Among 14 crystals that contain titanium, which one has a density of states near the Fermi level of 0.257 states/eV per atom, within 0.030 states/eV per atom? I find out with r2SCAN calculations in GPAW 26.7.0, one crystal at a time. From earlier calculations I already know the volume per atom of every candidate:

```
candidate             volume per atom (Å³)
TiNbAl6 (C2/m)                      15.721
Sr2TiIrO6 (P4/mmm)                  12.100
Ti2NiPd3Ge3 (Amm2)                  15.123
LaTiTeO2 (P4/mmm)                   18.685
Ti3Co3Si2Pb (P-62m)                 14.324
TiNbRu2 (Heusler)                   15.149
Ti2CoRuSb2 (R3m)                    17.933
Na2TiWO6 (P4/mmm)                   11.535
Ti4AlCoN2 (P-6m2)                   12.325
Ti2Ni (antifluorite)                16.419
HfTi3Ge4 (Pmmm)                     16.725
HfTiMo2N4 (Pmm2)                    10.220
HfTi3C4 (Pmmm)                      11.345
ZrTiNbN3 (Imm2)                     10.785
```

Among crystals that contain titanium, earlier results show that a larger volume per atom mostly comes with a higher density of states near the Fermi level. So I use the volume per atom to decide which candidate to try.

The first candidate is Ti4AlCoN2, and its density of states near the Fermi level comes out as 0.739 states/eV per atom. I need a lower value, so I go to a crystal with a smaller volume per atom. For HfTiMo2N4, with 10.220 Å³, I get 0.231 states/eV per atom. It matches the target of 0.257 states/eV per atom within the tolerance, so this is the crystal I was looking for.